Among 11 crystals that contain antimony, we look for one whose density of states near the Fermi level is 0.42 states/eV per atom, allowing 0.02 states/eV per atom. Each candidate's density of states near the Fermi level is calculated in turn using PBE in CP2K. The following table gives the mean nearest-neighbour distance of every candidate, as found in earlier calculations.

| candidate | structure | mean nearest-neighbour distance (Å) |
|---|---|---|
| AlGaSbN | Pm | 2.15 |
| InBSb2 | P-4m2 | 2.51 |
| MgPtSb | half-Heusler | 2.77 |
| Cd2SbI | P4/mmm | 3.11 |
| GaSb2AsP2 | Imm2 | 2.59 |
| InAuPdSb | F-43m | 3.02 |
| CuPtSb | half-Heusler | 2.68 |
| B4Sb2PN | R3m | 1.94 |
| InAu4Sb | C2 | 2.90 |
| Ga2In2Sb3As | R3m | 2.70 |
| ZnSiSb2 | R3m | 2.62 |

Since earlier results for crystals that contain antimony show that a larger mean nearest-neighbour distance mostly comes with a higher density of states near the Fermi level, we choose the next candidate with this in mind.

We start with AlGaSbN and obtain a density of states near the Fermi level of 0.23 states/eV per atom. The value is too low. A larger mean nearest-neighbour distance should help, so we take GaSb2AsP2, whose mean nearest-neighbour distance is 2.59 Å, and obtain 0.30 states/eV per atom. That is too low, so the next candidate should have a larger mean nearest-neighbour distance: MgPtSb, with 2.77 Å, which gives 0.43 states/eV per atom. This is the crystal we were looking for, so the search ends here after three runs.